Tuning the biaxial strain in its plane to reach a chosen band gap in Sb2TeSe2 (single layer)

Take Sb2TeSe2 (single layer). We change its biaxial strain in its plane until the band gap is 0.94 eV, within 0.01 eV. The calculations are HSE06, done in VASP 6.6.1. Before these calculations, the crystal structures had been relaxed. The method for that was PBE. Nothing between the listed points is computed. The available settings are -1.5, 0, +1.5 and +3 %.

First try: 0 %. That gives 1.05 eV.

That is too high. One run does not tell us which way to go, so we try -1.5 %. It gives 1.10 eV.

Use the last two points for a linear estimate. That gives about +3.3 %. The available setting nearest to it is +3 %, with 0.81 eV.

A linear estimate from the last two points puts the target near +1.0 %. We run at +1.5 %, the closest available setting. That gives 0.94 eV.

That result falls inside the tolerance. The search ends here, with four runs in total.